Sought here is the biaxial strain in the (001) plane that gives CdSiGeSnO7 (P1) a minimum direct gap of 2.081 eV within 0.020 eV. The values come from PBE in GPAW. Runs are possible only at -2, -1, 0, +1 and +2 %.

A first calculation at -1 % returns 2.348 eV. One point cannot show which way lowers the value, so a second run is made at -2 %: 2.417 eV. By a linear estimate, the target lies at about +2.9 %. Running at the nearest setting, +2 %, yields 2.089 eV. The target of 2.081 eV is met within the tolerance, and the search is complete after three runs.